The question is at which share of As replaced by P the lattice parameter c of AlGaIn2As4 (P-42m) reaches 5.78 Å, within 0.01 Å. We answer it with PBEsol+D3(BJ) calculations in GPAW. Runs exist for 0, 25, 50, 75 and 100 %. Those are the only settings we can pick from.

So first we try 75 %. That gives 5.68 Å.

The result is too low. To find out which direction helps, we make a second run at 25 %, which comes out at 5.78 Å.

That is within the tolerance, so the search ends here, after two runs.